The search is for a crystal among 10 crystals of space group P-3m1 whose maximum zone-centre phonon frequency without LO shift is 418 cm⁻¹ within 20 cm⁻¹. Calculations with r2SCAN in VASP 6.6.1 are done for one candidate at a time. Values of mean nearest-neighbour distance known from earlier calculations are listed below for each candidate:

| candidate | mean nearest-neighbour distance (Å) |
|---|---|
| Sr2CaS3 | 2.95 |
| In3Cu2 | 2.72 |
| NbMoN2 | 2.19 |
| Al2Cu | 2.55 |
| La2SO2 | 2.54 |
| Pb3Se2S | 3.04 |
| Ti2CN | 2.14 |
| AlInCu2O4 | 1.90 |
| CaMn2Sb2 | 2.82 |
| CaMg2Bi2 | 3.00 |

Among crystals of space group P-3m1, maximum zone-centre phonon frequency without LO shift mostly falls as mean nearest-neighbour distance rises according to earlier results. This trend was used to pick the next candidate. For CaMg2Bi2, taken as the first candidate, 240 cm⁻¹ is obtained. The value is too low. A candidate with a smaller mean nearest-neighbour distance, In3Cu2 at 2.72 Å, was calculated next and yields 170 cm⁻¹. The result for In3Cu2 moved away from the target, against the rule of thumb, so mean nearest-neighbour distance is evidently not all that matters. The search is continued. As the result is below the target, NbMoN2 was chosen next for its smaller mean nearest-neighbour distance (2.19 Å). This gives 575 cm⁻¹. As the result is above the target, La2SO2 was chosen next for its larger mean nearest-neighbour distance (2.54 Å). This gives 408 cm⁻¹. With the target of 418 cm⁻¹ matched within tolerance, the search ends at this crystal after four runs.